The question addressed here is at which biaxial strain in its plane the minimum direct gap of Sn2TeSe (single layer) reaches 0.967 eV, within 0.030 eV, and calculations with VASP at the G0W0@r2SCAN level are used to answer it. The geometries entering these calculations stem from an earlier relaxation with HSE06. Calculations are available only at -2.4, -1.2, 0 and +2.4 %, so the answer has to be drawn from these settings.

A calculation at −1.2 % provides the starting value of 0.809 eV.

The first value undershoots, and to learn which way to proceed a run at +2.4 % is added, which gives 1.287 eV.

A straight line through the last two runs reaches the target at about 0.0 %, and the nearest available setting, 0 %, gives 0.963 eV.

The result is therefore close enough to the target, and the search concluded after three runs.